Pressure as a handle on the lattice parameter b of WMoO4 (Cm)

Here's a search for the pressure at which WMoO4 (Cm) has a lattice parameter b of 2.8107 Å (tolerance 0.0007 Å). All runs are PBE+D3(BJ), done in VASP 6.6.1. Runs are limited to 0, 1.5, 3 and 4.5 GPa, and no other settings are available.

Starting at 0 GPa, the result is 2.8244 Å. The value so far is too high. Since pressure usually shortens the lattice parameters, the next setting to try is 3 GPa, which gave 2.8147 Å. Going by a straight line through the previous two points, the target should be near 4.2 GPa. At 4.5 GPa, the nearest setting on offer, the result is 2.8103 Å. This one is inside the tolerance, which ends the search.